Goal: among 12 crystals that contain oxygen, find one with an onset of strong absorption of 3.111 eV within 0.100 eV. The onset of strong absorption is computed with r2SCAN in VASP for one candidate after another. The candidates and their minimum direct gaps, taken from earlier calculations, are listed below.

```
candidate            structure  minimum direct gap (eV)
LaScAl2O6                P-3m1                     4.27
MgZnGa2In2O8                Pm                     2.22
Li3BiO4                  I-43m                     1.72
HfSnPb2O6               P4/mmm                     3.01
BaSrP2O6                    Cm                     1.09
Ba2TaBiO6                 C2/m                     2.89
YAlO3         cubic perovskite                     4.04
BaTiO3                    P4mm                     2.61
TeO2                  P4_12_12                     3.49
BaTa2Bi2O9              I4/mmm                     2.93
BaO                  NiAs type                     2.92
LaGaO3        cubic perovskite                     4.13
```

My choice follows a trend from earlier results for crystals that contain oxygen: a larger minimum direct gap mostly means a higher onset of strong absorption.

The first calculation, for Ba2TaBiO6, gives an onset of strong absorption of 3.629 eV. That is too high, so the next candidate should have a smaller minimum direct gap. I chose BaTiO3, whose minimum direct gap is 2.61 eV. It gives 3.179 eV. That is within tolerance of the target, so this is the crystal the search was for.